### Screening crystals of three elements by mean nearest-neighbour distance

The question was which of 15 crystals of three elements reaches a mean nearest-neighbour distance of 2.41 Å within 0.04 Å, and we answered it by calculating one candidate at a time with PBE in Quantum ESPRESSO 7.5. For each candidate the mean atomic mass was known beforehand, as the table shows.

```
candidate  structure  mean atomic mass (u)
HfTiB2        P2_1/m                 61.99
TiTaRu4        F-43m                105.52
Hf2SN           Pmm2                100.76
Mn3CoN           R3m                 47.55
AlIn3P4           Cm                 61.92
Ti2SiO6           C2                 24.42
Ti2SiN          R-3m                 34.46
YAlO3            R32                 32.78
CaZn2Cu3        Cmmm                 60.25
ScTi3N4        Pm-3m                 30.57
LiV2O4        P2_1/m                 24.69
Sr2Cd5Cu5      P-6m2                 87.92
AlInBi2         R-3m                139.94
Ni6WMo         P-6m2                 78.99
HgPbSe2         P3m1                141.43
```

For crystals of three elements, earlier results show a larger mean nearest-neighbour distance mostly where the mean atomic mass is higher, so this trend guides the search.

We started with Ti2SiN, which gives 2.24 Å.

As this falls short of the target, we moved to Mn3CoN, a crystal with a higher mean atomic mass (47.55 u), which gives 1.79 Å.

The outcome for Mn3CoN runs against the rule of thumb, showing that the mean atomic mass does not account for everything. The search continued. Since the result is too low, we chose Hf2SN, whose mean atomic mass is higher at 100.76 u, and obtained 2.41 Å.

Hf2SN gives 2.41 Å, which meets the target of 2.41 Å after three runs.